# Tuning the minimum direct gap of Ge (diamond) by thickness of a hydrogen-capped film with (111) faces

We want the thickness of a hydrogen-capped film with (111) faces at which Ge (diamond) has a minimum direct gap of 0.246 eV, to within 0.010 eV. The runs below use PBEsol in VASP. Only the settings 9.9, 13.1, 16.4 and 19.7 Å can be used here, so any value in between has to be judged from these runs.

The first run, at 19.7 Å, gives 0.212 eV. We began at the edge of the range of settings, and the value fell short. The search can only continue on the remaining side, and the next candidate is 16.4 Å, giving 0.252 eV. That meets the target within the tolerance, which ends the search after two runs.